The question here is at which biaxial strain in the (001) plane the density of Si5GeN8 (I-4) reaches 3.81 g/cm³, within 0.01 g/cm³. Calculations with PBE in VASP are used to answer it. Calculations are available only at the following settings: -0.8, 0, +0.8 and +1.6 %.

We begin at 0 % and obtain 3.84 g/cm³.

The value so far is too high. Since stretching a crystal usually lowers its density, the next setting to try is +0.8 %, which gives 3.81 g/cm³. Since this agrees with 3.81 g/cm³ within the tolerance, the search is complete after two runs.